Finding the biaxial strain in the (0001) plane that gives CdTiO3 (R-3) a desired volume per atom

The question addressed here is at which biaxial strain in the (0001) plane the volume per atom of CdTiO3 (R-3) reaches 12.38 Å³, within 0.03 Å³, and it is answered by MACE-MPA-0 calculations in MACE. Calculations are available only at -2, -1, 0, +1 and +2 %, so the answer can be given only in terms of these settings.

The first setting tried is -1 %, which gives 12.12 Å³.

The value obtained so far is too low, and since stretching a crystal usually gives it more volume, the next run was placed at 0 %, which gave 12.25 Å³.

Drawing a straight line through the two most recent runs places the target at roughly +1.0 %, so the next run is made at the nearest available setting, +1 %, and gives 12.38 Å³.

No further calculation is required, as this result already lies within the tolerance.